Finding the pressure that gives Ba2Bi2O5 (P2_1/c) the wanted density

For Ba2Bi2O5 (P2_1/c), we search for the pressure that gives a density of 8.45 g/cm³ within 0.03 g/cm³, calculating each setting with PBEsol in VASP. Keep in mind that calculations are available only at 0, 1.5, 3 and 4.5 GPa, so the answer has to be one of these settings.

A first run at 0 GPa gives 7.76 g/cm³. So far the result is too low. Recall that pressure raises the density. Following that, we try 1.5 GPa next and obtain 8.00 g/cm³. Fitting a straight line to the last two results suggests 4.3 GPa. Rounding to the nearest available setting, we run 4.5 GPa and get 8.43 g/cm³. That is within the tolerance, which ends the search after three runs.